**Finding the biaxial strain in the (0001) plane that gives TeSe (P3_221) a chosen density**

The goal here is to find the biaxial strain in the (0001) plane at which TeSe (P3_221) has a density of 6.299 g/cm³, within 0.010 g/cm³. We answer this with PBE+D3(BJ), using ABINIT. Keep in mind that the settings are fixed in advance. Only -1.6, -0.8, 0, +0.8 and +1.6 % can be used.

The first run, at 0 %, gives 6.171 g/cm³.

We know that stretching a crystal usually lowers its density. With the current value too low, this points to -1.6 % as the next setting, which gives 6.301 g/cm³.

That is close enough to 6.299 g/cm³, and no further runs are needed.

An interpolation between the runs places the exact value of 6.299 g/cm³ near -1.575 %.